This search asks which of 13 crystals of space group F-43m has a Sommerfeld coefficient of 1.098 mJ/(K²·mol of atoms), within 0.100 mJ/(K²·mol of atoms). We calculate the Sommerfeld coefficient with PBEsol+DMFT in w2dynamics 1.1.5 on the bands of Quantum ESPRESSO 7.5, one candidate at a time. The calculations start from structures already relaxed with r2SCAN. The calculations assume a paramagnet at 600 K.

Earlier calculations give the quasiparticle mass enhancement of each candidate, listed below.

| candidate | mass enhancement |
|---|---|
| ZrNi4Cu | 1.5 |
| HfTlIrRu | 1.1 |
| VMnGaNi | 1.5 |
| HfInIrRu | 1.1 |
| TiCu4Pt | 1.1 |
| LiCoIrSi | 1.3 |
| Li2GaRh | 1.1 |
| ZrInNi4 | 1.4 |
| BaSrHfNbO6 | 1.4 |
| TiIrWMo | 1.1 |
| TiCu4Ag | 1.1 |
| BaSrTiNbO6 | 1.2 |
| ScInPdPt | 1.0 |

In earlier results, crystals of space group F-43m whose quasiparticle mass enhancement is larger mostly show a Sommerfeld coefficient that is larger. The choice of candidates relies on this. First, we calculate TiCu4Ag and obtain 2.526 mJ/(K²·mol of atoms). The result exceeds the target. We pick ScInPdPt, with a smaller quasiparticle mass enhancement of 1.0, and obtain 1.093 mJ/(K²·mol of atoms). This crystal reaches the target of 1.098 mJ/(K²·mol of atoms) within the tolerance, and the search stops.